Finding the pressure that gives AgRu (Cmmm) a wanted lattice parameter a

At which pressure does the lattice parameter a of AgRu (Cmmm) reach 2.782 Å, within 0.001 Å? This is answered with MACE-MPA-0 calculations in MACE. The available settings are 0, 3, 6 and 9 GPa. Runs at other values are not possible.

Run 1 is at 0 GPa. It gives 2.791 Å. The value so far is too high. Since pressure usually shortens the lattice parameters, the next setting should lie on the side that corrects this, so the next run uses 6 GPa. It gives 2.782 Å. This is within the tolerance, so the search stops here.